This protocol describes a search for the strain along [010] under uniaxial stress at which the density of YScTa2O8 (P2) equals 7.000 g/cm³ within 0.008 g/cm³. All runs use PBE in CP2K 2026.2. Keep in mind that calculations are possible at -1, 0, +1 and +2 % and at no other settings.

Run 1 is made at 0 %. Result: 6.977 g/cm³. Known from physics: stretching a crystal usually lowers its density. With the current value too low, the search moves to -1 % and obtains 7.016 g/cm³. Since -1 % and 0 % are adjacent settings and their results lie on opposite sides of the target of 7.000 g/cm³, the search cannot go further. Neither is close enough. Of the two, -1 % comes nearer, giving 7.016 g/cm³. Drawing a straight line between the two results, the target would lie at about -0.6 %.